Aim: among 9 crystals that contain titanium, find one with a band gap of 2.493 eV (tolerance 0.100 eV). Each candidate is calculated in turn with LDA, using GPAW 26.7.0. Before these runs the structures were relaxed with a different method, PBEsol.

Before starting, the mean atomic mass of each crystal is available, as follows.

```
candidate           mean atomic mass (u)
TiBr2 (fluorite)                    69.2
HfTi2O6 (C2)                        41.1
Sr2TiSnO6 (P4/mmm)                  43.8
TiGeO4 (P2_1/c)                     30.7
HfTi2SnO8 (P2)                      43.4
Ba3HfTi2O9 (P-3m1)                  55.3
HfTiGe2 (Pmma)                      92.9
SrZrTiPbO6 (Pmm2)                   53.0
CaZrTiPbO6 (Aem2)                   48.2
```

Guide for the search: among crystals that contain titanium, the mean atomic mass and the band gap have mostly moved in opposite directions in earlier results, a higher mean atomic mass going with a smaller band gap.

For SrZrTiPbO6, taken first, the calculated band gap is 2.275 eV. Result below target. Next candidate CaZrTiPbO6, whose mean atomic mass of 48.2 u is lower. It gives 2.487 eV. This is the crystal sought (target 2.493 eV). Search stopped after two runs.